The aim is to identify the biaxial strain in the (100) plane for which Mg2AlCuSe4 (I-42m) exhibits an in-plane stress of -1.00 GPa within 0.20 GPa. The calculations employ AM05 as implemented in VASP. The set of settings at which runs were possible comprises -3, -1.5, +1.5 and +3 % and no others.

The search starts at -3 % and returns -1.88 GPa. The current value is too low. As more stretching needs more tensile stress, the appropriate next setting is +1.5 %, for which the calculation returned 0.84 GPa. A straight line through the last two runs reaches the target at approximately -1.5 %. The nearest available setting, -1.5 %, gives -0.91 GPa. With this result inside the tolerance, the search is complete after three runs in total.